Biaxial strain in the (001) plane required for a given in-plane stress of ZrTiCrN3 (Imm2)

This section determines the biaxial strain in the (001) plane for which the in-plane stress of ZrTiCrN3 (Imm2) is -6.5 GPa within 0.7 GPa. All runs use SevenNet-0 in SevenNet. Runs are available at -2, -1, +1 and +2 % and at no intermediate or further settings.

Starting at +1 %, the calculated value is 3.6 GPa. It is known that more stretching needs more tensile stress. With the current value too high, this points to -1 % as the next setting. The run gave -3.5 GPa. A linear estimate from the last two results gives about -1.8 %. The closest setting that can be used is -2 %, and it gives -6.7 GPa. The result is within the tolerance, which ends the search. In total, three runs were needed.